Which of 11 crystals that contain boron has a Debye temperature of 511.76 K, within 30.00 K? The candidates were calculated one at a time with PBEsol in the unnamed plane-wave code to answer this.

Earlier calculations give the mean nearest-neighbour distance of every candidate, and these values are collected in the following table.

```
candidate          mean nearest-neighbour distance (Å)
TaBO4 (I4_1/amd)                                 1.565
CaB6 (Pm-3m)                                     1.860
InCu2BSe4 (I-4)                                  2.227
Cu2B2SeS3 (C2)                                   2.029
NiB (Cmcm)                                       1.935
In2BSb3 (Imm2)                                   2.466
B3As2N (Cmc2_1)                                  1.743
AlCu2BSe4 (I-4)                                  2.195
Al5B3N8 (Pm)                                     1.688
Al2GaB3As6 (P3m1)                                2.192
LiAgB2Te4 (I-4)                                  2.387
```

The choice of candidates was guided by a trend seen earlier for crystals that contain boron: where the mean nearest-neighbour distance is larger, the Debye temperature is mostly lower.

Starting with InCu2BSe4, the calculation yields 284.16 K.

Since the result lies below the target, the next candidate has a smaller mean nearest-neighbour distance. It is NiB, at 1.935 Å, and it gives 674.77 K.

From a straight line through the last two results, the target should lie at a mean nearest-neighbour distance of about 2.057 Å. Among the remaining crystals, Cu2B2SeS3, at 2.029 Å, is closest and gives 501.68 K.

This is the crystal that was sought, and the search ends here.